For YBe2N2Cl (P-6m2), the biaxial strain in the (0001) plane is sought at which its in-plane stress comes to −5.80 GPa, within 0.50 GPa, by means of PBE calculations performed with Quantum ESPRESSO. Calculations are available only at -1.6, -0.8, +0.8 and +1.6 %, so the answer can be given only in terms of these settings.

The search begins at +0.8 %, where the calculation yields 2.58 GPa.

It is established that more stretching needs more tensile stress. As the value found up to this point is too high, the search continued at −1.6 %, where the calculation gave −5.72 GPa.

This lies within the tolerance of the target, and the search therefore ends here.